The aim is to find the share of In replaced by Al at which the band gap of GaIn2As3 (Imm2) reaches 0.679 eV, within 0.080 eV. Calculations with r2SCAN in VASP 6.6.1 are used to answer this. At settings other than 0, 25, 50, 75 and 100 %, no runs could be done.

The search begins at 100 %, and the result there is 1.790 eV.

With the first run at the limit of the range and its value too high, only the settings on the far side were left to try. 50 % came next and gave 1.116 eV.

A linear estimate based on the last two runs points to about 18 %. We therefore run at 25 %, the closest available setting, and obtain 0.650 eV.

This meets the target within the tolerance, which ended the search.

For reference, the runs above are listed in the table below in the order they were performed.

| share replaced (%) | band gap (eV) |
|---|---|
| 100 | 1.790 |
| 50 | 1.116 |
| 25 | 0.650 |